Using PBEsol in VASP, the transverse speed of sound of 10 crystals that contain strontium is calculated one at a time until one comes to 2.50 km/s, within 0.07 km/s.

For reference, these are the mean nearest-neighbour distances of the candidates, known from earlier calculations:

| candidate | mean nearest-neighbour distance (Å) |
|---|---|
| BaSrF4 (P4/mmm) | 2.55 |
| BaSrHf2O6 (I-42m) | 2.20 |
| BaSrBiCl (P4/mmm) | 3.30 |
| SrSn3Te4 (Pm-3m) | 3.19 |
| SrMg2Bi2 (P-3m1) | 3.03 |
| SrCuPdGe2 (I-4m2) | 2.65 |
| SrSbH (R3m) | 2.14 |
| Sr3ZnO4 (Pm-3m) | 2.49 |
| SrCdF4 (P4/nmm) | 2.40 |
| KSrIn3P4 (P-43m) | 2.75 |

For crystals that contain strontium, earlier results suggest that the mean nearest-neighbour distance and the transverse speed of sound mostly move in opposite directions: a larger mean nearest-neighbour distance tends to mean a lower transverse speed of sound. I chose the candidates with this in mind.

First came SrCuPdGe2. Its transverse speed of sound came out at 2.25 km/s. Too low, so the search moved to a smaller mean nearest-neighbour distance. The next candidate, Sr3ZnO4 with 2.49 Å, gave 3.38 km/s. A straight line through the last two results puts the target at a mean nearest-neighbour distance of about 2.61 Å. Of the candidates left, BaSrF4 comes nearest, at 2.55 Å, and it gave 2.50 km/s. With 2.50 km/s, BaSrF4 meets the target of 2.50 km/s. In all, this took three runs.